The density across crystals of space group Fm-3m that contain chlorine: finding a match

Our goal is a crystal with a density of 2.3 g/cm³, within 0.1 g/cm³, among 9 crystals of space group Fm-3m that contain chlorine. With WC in SIESTA, we calculate one candidate at a time until we find one. Below you find the mean atomic mass of each candidate, taken as known before the search starts.

```
candidate   mean atomic mass (u)
K2SnCl6                       46
Rb2PtCl6                      64
K3GaCl6                       40
Cs3GaCl6                      68
Cs2LiInCl6                    60
Cs2PtCl6                      75
Na2SnCl6                      42
K2PtCl6                       54
Li2PtCl6                      47
```

For crystals of space group Fm-3m that contain chlorine, earlier results suggest that a higher mean atomic mass mostly goes with a higher density. This trend helps us decide which candidate to try next.

1. The first candidate is K2PtCl6, and the calculation gives 3.5 g/cm³.
2. Because the value is above the target, we look for a lower mean atomic mass and take K3GaCl6 (40 u). Its result is 2.3 g/cm³.

This matches the target of 2.3 g/cm³, so the search stops after two runs.